The task is to find, among 12 crystals that contain titanium, one whose density is 8.657 g/cm³ within 0.200 g/cm³. The density comes from PBEsol calculations in VASP, run for one candidate at a time.

The following list gives the mean atomic mass of each candidate, known in advance.

| candidate | mean atomic mass (u) |
|---|---|
| Sr2HfTiO6 (C2/m) | 50 |
| TiSnPb2O6 (I4/m) | 68 |
| Ti3NbSi2Ge2 (Pmmm) | 55 |
| Ti2PtIrSi4 (Pm) | 74 |
| TiTa3C4 (Cmmm) | 80 |
| Zr2HfTiO8 (Immm) | 45 |
| Ti2PdPt (Pmm2) | 99 |
| BaTiO3 (Amm2) | 47 |
| TiZnBi2O6 (R3) | 63 |
| TiVCN (R3m) | 31 |
| ZrTiCu2 (Amm2) | 67 |
| TiTaAl3Co3 (Pmm2) | 61 |

For crystals that contain titanium, earlier results link a higher mean atomic mass to a higher density in most cases. This is used to pick the next candidate. I started with Ti3NbSi2Ge2 and got a density of 5.985 g/cm³. Since the value falls short, a candidate with a higher mean atomic mass comes next. That is TiTa3C4 (80 u), which gives 12.362 g/cm³. Too high. The next candidate is TiTaAl3Co3, whose mean atomic mass is lower at 61 u, and it gives 7.624 g/cm³. The result is below the target, so I moved to a crystal with a higher mean atomic mass, namely TiSnPb2O6 at 68 u. It gives 8.825 g/cm³. This is close enough to 8.657 g/cm³, and the search ends here after four runs.